# A search by electron affinity among films that contain aluminium

Calculations with WC in SIESTA 5.4.2, one candidate at a time, should find which of 9 films that contain aluminium has an electron affinity of 3.92 eV within 0.05 eV. A relaxation with PBEsol precedes these calculations and supplies the structures.

Earlier calculations give the band gap of each candidate, as the following table lists.

```
candidate        crystal structure    film  band gap (eV)
AlAs(110)              zinc blende  14.1 Å          0.774
Ga3AlAs4(11-20)               P3m1   4.0 Å          1.877
Al4C3(11-20)                  R-3m   8.3 Å          0.932
AlHO2(010)                    Pnma   5.7 Å          4.462
AlIn2As3(010)                 Imm2  18.9 Å          0.846
AlCuO2(11-20)             P6_3/mmc   4.3 Å          1.399
AlGa2Sb2As(010)               Imm2   8.5 Å          0.679
Sc3Al2N5(010)                 Immm   4.4 Å          1.139
AlB2N3(100)                  I-4m2   6.8 Å          1.419
```

Earlier results for films that contain aluminium show that those with a larger band gap mostly have a smaller electron affinity, and this guides the choice of the next candidate.

We begin with Ga3AlAs4(11-20) and obtain 3.66 eV. This is too low, so the next candidate has a smaller band gap: AlCuO2(11-20), with 1.399 eV. It gives 3.45 eV. Against the rule of thumb, AlCuO2(11-20) takes us further from the target. The band gap does not decide the outcome alone. Since the value is too low, we choose AlGa2Sb2As(010), with a smaller band gap of 0.679 eV. The calculation gives 3.91 eV. That matches the target of 3.92 eV, and the search stops after three runs.